Adjusting the strain along [100] under uniaxial stress to set the band gap of Mo4Se7S (Pm)

The aim here is to find the strain along [100] under uniaxial stress at which Mo4Se7S (Pm) has a band gap of 0.997 eV, to within 0.008 eV, using r2SCAN+D3(BJ) in VASP 6.6.1. The choice is restricted to the settings -2, -1, 0, +1 and +2 %, since runs are possible at these values only.

The search begins at 0 %, with a result of 0.935 eV. This is too low, and a single run does not show which way to go, so a second run follows at -2 %. It gives 0.994 eV. That is within the tolerance, so the search stops here.